The aim is a band gap of 0.28 eV for Ga2TeSe (R3m), within 0.01 eV, and the setting to vary is the biaxial strain in the (0001) plane. Each run is a PBE+D3(BJ) calculation in VASP 6.6.1. I can only run the calculation at -1.5, -1, -0.5 and 0 %, so I will restrict the search to these settings.

To start, I take -1.5 % and get 0.49 eV. My first run used a setting at one end of the range, and the value came out too high. That leaves settings on one side only, so I try -0.5 % next, which gives 0.35 eV. A linear estimate based on the last two runs points to about 0.00 %. At 0 %, the nearest available setting, the result is 0.28 eV. This is close enough to the target of 0.28 eV, and the search ends after three runs.